# Screening crystals that contain manganese for a given mean nearest-neighbour distance

Using PBE in Quantum ESPRESSO, we calculate the mean nearest-neighbour distance of 9 crystals that contain manganese one by one until a value of 2.13 Å, within 0.02 Å, is found.

For each candidate, the mean atomic mass is available in advance, as listed below.

```
candidate          mean atomic mass (u)
Mn2FePt9 (P4/mmm)                160.12
MnCdS2 (Pmn2_1)                   57.87
VMnBi2 (P-3m1)                   130.96
Mn2CdTe3 (P-6m2)                 100.85
MnPd (R-3m)                       80.68
Mn3PdN (Pm-3m)                    57.05
Zr2MnCoSe2 (R3m)                  75.71
MnCoNi6 (P4/mmm)                  58.25
Mn2FeIr (Heusler)                 89.49
```

Among crystals that contain manganese, a higher mean atomic mass mostly goes with a larger mean nearest-neighbour distance, according to earlier results. The search uses this trend. Mn2FeIr is calculated first and gives a mean nearest-neighbour distance of 2.54 Å. Being above the target, the result calls for a lower mean atomic mass. The next candidate, Mn3PdN at 57.05 u, gives 2.13 Å. The search is thus complete after two runs, with this crystal as the result.